# Matching a wanted formation energy within crystals that contain sulfur: a computational search

Using Quantum ESPRESSO with WC, we calculate the formation energy of 10 crystals that contain sulfur, one at a time, until one reaches -1.77 eV/atom within 0.03 eV/atom.

Earlier calculations provide the following mean nearest-neighbour distances for the candidates.

| candidate | structure | mean nearest-neighbour distance (Å) |
|---|---|---|
| Zn3TeS2 | P3m1 | 2.3665 |
| NaSbS2 | C2/m | 2.6052 |
| LiZnAgS2 | I-4m2 | 2.5034 |
| MgCdHgS3 | P3m1 | 2.4891 |
| SnS2 | I-42d | 2.4147 |
| MgZnSeS | P3m1 | 2.4177 |
| LiHS | Pmc2_1 | 1.7297 |
| La3Te2S | I4/mmm | 2.9692 |
| YAgTeS | Pmm2 | 2.6468 |
| GeS2 | I-42d | 2.2338 |

Since earlier results for crystals that contain sulfur mostly pair a larger mean nearest-neighbour distance with a lower formation energy, we choose candidates accordingly.

Starting with LiHS, we obtain a formation energy of -0.79 eV/atom. To bring the value down, the search moves to a larger mean nearest-neighbour distance and takes LiZnAgS2 (2.5034 Å), which gives -0.47 eV/atom. The result for LiZnAgS2 breaks the rule of thumb, a reminder that the mean nearest-neighbour distance is not the only factor. The search continues. To bring the value down, the search moves to a larger mean nearest-neighbour distance and takes La3Te2S (2.9692 Å), which gives -1.76 eV/atom. With this result the crystal meets the target of -1.77 eV/atom, and we stop after three runs.